Calculations with r2SCAN in VASP 6.6.1 serve to find the biaxial strain in the (010) plane that brings the density of ZnHgS2 (Cm) to 6.112 g/cm³, to within 0.008 g/cm³. Calculations are available only at -1.5, -0.75, 0, +0.75 and +1.5 %, so the answer must be chosen from these settings.

Starting at −1.5 % gives 6.136 g/cm³. It is known that stretching a crystal usually lowers its density. The present value is too high, so the search moves to 0 % and obtains 6.051 g/cm³. A linear estimate places the target at about −1.08 %. At −0.75 %, the nearest available setting, the result is 6.094 g/cm³. Between the neighbouring settings −1.5 % and −0.75 % the result crosses 6.112 g/cm³, but no available setting lands within the tolerance. The closest is −0.75 %, at 6.094 g/cm³. A linear estimate puts the crossing at about −1.07 %.